The aim is to find the biaxial strain in the (001) plane that gives Ga5InP6 (Cm) a density of 4.20 g/cm³, within 0.01 g/cm³. This is worked out with a series of calculations using PBE in VASP. Results can be obtained for -1.5, 0, +1.5 and +3 % and nothing in between.

To begin with, a run at 0 % gives 4.13 g/cm³. Physics gives a clear hint here, since stretching a crystal usually lowers its density. As the value so far is too low, the next step is −1.5 %, which yields 4.21 g/cm³.

This meets the target of 4.20 g/cm³ within the tolerance, so no further runs are needed. In all, the search took two runs. An interpolation between the runs suggests that exactly 4.20 g/cm³ would come at about −1.31 %.